Target: lattice parameter a of GePBr (P6_3mc) at 3.6517 Å ± 0.0020 Å. Variable: pressure. Method rev-vdW-DF2, program VASP. Runs are available only at 0, 1, 2 and 3 GPa.

At 2 GPa: 3.6270 Å. Value so far is too low. Since pressure usually shortens the lattice parameters, the next setting is 1 GPa, which gives 3.6441 Å. The last step helped but did not reach the target, so 0 GPa is next. It gives 3.6526 Å. The result is close enough to 3.6517 Å. Search ends.

For reference, the runs in the order performed:

```
pressure (GPa)   a (Å)
2               3.6270
1               3.6441
0               3.6526
```